# Search over pressure for a target minimum direct gap in K2GaBO4 (F-43m)

At which pressure does the minimum direct gap of K2GaBO4 (F-43m) come to 5.49 eV, within 0.02 eV? We answer this with HSE06@PBE runs in GPAW 26.7.0. The structures come from an earlier relaxation with r2SCAN, a different method from the one used here. The only settings we can calculate are 0, 2.5, 5 and 7.5 GPa.

We begin with 0 GPa, which yields 5.25 eV. The value from the first run, at an end of the range, is too low. The search therefore continues on the remaining side with 2.5 GPa, and the result is 5.38 eV. We fit a straight line to the last two runs, which hits the target near 4.6 GPa. The run at 5 GPa, closest to that, gives 5.50 eV. This is within the tolerance, so the search stops here.